**Selecting among crystals that contain tellurium by effective hole mass**

The aim here is to find which of 9 crystals that contain tellurium has an effective hole mass of 0.34 mₑ within 0.02 mₑ, calculating the effective hole mass with PBEsol in VASP 6.6.1 for one candidate at a time. The table below lists the band gap of each candidate, as known from earlier calculations.

```
candidate           band gap (eV)
Zn2CdTe2Se (I-4m2)           0.75
Ca2MgTe3 (P-3m1)             1.49
K2VAgTe4 (Fddd)              0.56
Pb3Te2S (P-3m1)              0.46
RbLuTe2 (R-3m)               1.16
Ca2GaAgTe4 (I-42m)           1.19
ZnCd3Te4 (P3m1)              0.66
Cd8Te6SeS (F-43m)            0.50
Al2CdTe2Se2 (Ama2)           0.58
```

Earlier results for crystals that contain tellurium show that those with a larger band gap mostly have a larger effective hole mass, and this guided the choice of candidates.

The first calculation, for ZnCd3Te4, gives an effective hole mass of 0.17 mₑ. The value is too low, which points to a crystal with a larger band gap, and RbLuTe2, whose band gap is 1.16 eV, yields 0.28 mₑ. A straight line through the last two results puts the target at a band gap of about 1.43 eV. Of the candidates left, Ca2MgTe3 comes nearest, at 1.49 eV, and it gives 0.33 mₑ. This crystal meets the target within the tolerance and ends the search.